# Tuning the longitudinal speed of sound of Ga7Sb3As4 (R3) by share of As replaced by P

Goal: a longitudinal speed of sound of 4.46 km/s for Ga7Sb3As4 (R3), within 0.04 km/s, by choice of share of As replaced by P. The runs are done with PBE in the unnamed plane-wave code. The choice of settings is limited to 0, 25, 50, 75 and 100 %.

Starting at 50 % gives 4.60 km/s.

Since the value is too high and the direction is unknown, we try 75 %. This gives 4.74 km/s.

The last two runs define a line that meets the target near 25 %. Running at 25 %, the nearest setting, gives 4.38 km/s.

Both neighbouring settings, 25 % and 50 %, miss the tolerance, although the target of 4.46 km/s lies between their results. The search therefore reports 25 % as the closest, with 4.38 km/s. Interpolating linearly between the two results gives an estimate of about 34 %.